Which of 8 crystals of space group I-42d has an effective electron mass of 0.508 mₑ, within 0.010 mₑ? The effective electron mass is calculated with WC in GPAW 26.7.0, one candidate at a time. From previous calculations, the minimum direct gap of every candidate is known. The table lists them.

```
candidate  minimum direct gap (eV)
ZnSnP2                       0.778
LiGaSe2                      2.052
GeSe2                        1.541
Al2TeC                       0.630
SiSe2                        2.293
ZnSiP2                       1.169
Al2CO                        2.211
ZnGeP2                       1.246
```

For crystals of space group I-42d, earlier data suggest the minimum direct gap and the effective electron mass mostly rise together: a larger minimum direct gap usually means a larger effective electron mass. This steers the search. For the first candidate, Al2TeC, the calculated effective electron mass is 0.288 mₑ. The result is below the target. Moving to a larger minimum direct gap, we try GeSe2 (1.541 eV), which gives 0.508 mₑ. This is the crystal we were looking for, found after two runs.